Finding the pressure that gives Er2BiO2 (I4/mmm) a desired lattice parameter a

At which pressure does the lattice parameter a of Er2BiO2 (I4/mmm) come to 3.795 Å, within a tolerance of 0.006 Å? To answer this, a series of MACE-MPA-0 calculations was run in MACE 0.3.16. Calculations are available only at 0, 4, 8 and 12 GPa, so the answer can be given only in terms of these settings.

A first calculation at 0 GPa gives a value of 3.840 Å.

The value obtained so far is too high, and since pressure usually shortens the lattice parameters, the next run was placed at 4 GPa, which gave 3.791 Å.

No further calculation is required, as this result already lies within the tolerance.